Setting the band gap of Sr2TiSnO6 (Fm-3m) through the pressure

Which pressure brings the band gap of Sr2TiSnO6 (Fm-3m) to 3.259 eV? We accept anything within 0.020 eV. To find out, we run PBEsol in ABINIT. The catch is that runs exist for 0, 5, 10 and 15 GPa and for nothing in between.

We start at 0 GPa. The result is 3.191 eV.

At the extreme setting used first, the computed value is too low. The remaining settings lie on a single side, and 5 GPa is taken next. It gives 3.302 eV.

So no available setting meets the target of 3.259 eV. The neighbours 0 GPa and 5 GPa bracket it. Both results miss the tolerance. The nearer one is 5 GPa, giving 3.302 eV. A linear estimate puts the target at about 3.1 GPa.